# Screening crystals of four elements for a given minimum direct gap

Question: which of 13 crystals of four elements reaches a minimum direct gap of 2.66 eV, within 0.10 eV? Candidates are taken one by one and calculated with PBEsol in Quantum ESPRESSO.

From previous calculations, the formation energies of the candidates are:

| candidate | structure | formation energy (eV/atom) |
|---|---|---|
| Sc2GaInO6 | P-3m1 | -2.536 |
| Y4Sc3InN8 | P2/m | -1.665 |
| Y2AlIn3N6 | Cm | -0.686 |
| Cd5PbSe3S3 | Cm | -0.528 |
| YScAl2O6 | P-3m1 | -3.322 |
| Li4TaAlO6 | Amm2 | -2.523 |
| Mg2SiSnP4 | I-4 | -0.350 |
| Cs4AgRhC4 | P-3m1 | 0.231 |
| HgPbSeS | R3m | -0.292 |
| Al2GaBiO6 | Pm | -2.186 |
| NaTi2BiO6 | R3 | -2.505 |
| TiCd2SnO6 | R3 | -1.890 |
| Zn3HgSe2S2 | Cm | -0.575 |

To choose among the candidates, we use what earlier results show for crystals of four elements: a higher formation energy mostly comes with a smaller minimum direct gap.

For YScAl2O6, the first candidate, the result is 4.22 eV.

Since the value lies above the target, we take TiCd2SnO6, whose formation energy is higher at -1.890 eV/atom. Its result is 2.33 eV.

A straight line through the last two results puts the target at a formation energy of about -2.140 eV/atom. Of the crystals left, Al2GaBiO6 comes nearest, at -2.186 eV/atom, and gives 2.70 eV.

So this crystal meets the target 2.66 eV, and no further candidates need to be checked.